## A search among crystals of space group Pm for a crystal with a given maximum zone-centre phonon frequency without LO shift

Which of 14 crystals of space group Pm has a maximum zone-centre phonon frequency without LO shift of 451.9 cm⁻¹, within 20.0 cm⁻¹? We calculate the maximum zone-centre phonon frequency without LO shift one candidate at a time with PET-MAD-S 1.6 in UPET. The mean atomic mass is already known for every candidate and is listed in the table below.

| candidate | mean atomic mass (u) |
|---|---|
| Si6Ge3Sn7 | 76 |
| ZrSi5Ge4C2 | 46 |
| BeCd2HgTe4 | 118 |
| Al3Ga3As5N | 57 |
| NaZrAl4 | 37 |
| Al2Ga4SbP5 | 51 |
| PdPt3Si3Ge | 106 |
| TaSbO5 | 55 |
| ZrTiH2 | 35 |
| TaNbBi2O10 | 61 |
| MgHg3SeS3 | 100 |
| Pd2Pt2Si3Ge | 95 |
| ZrTaSiGe | 93 |
| Al2InSbN4 | 43 |

Among crystals of space group Pm, a higher mean atomic mass has mostly gone with a lower maximum zone-centre phonon frequency without LO shift in earlier results, which helped direct the search. Starting with Al3Ga3As5N, the calculated maximum zone-centre phonon frequency without LO shift is 609.5 cm⁻¹. This is too high, so a crystal with a higher mean atomic mass comes next: Si6Ge3Sn7, whose mean atomic mass is 76 u. It gives 442.6 cm⁻¹. Its value matches the target of 451.9 cm⁻¹ within the tolerance, so this crystal is the one the search was looking for.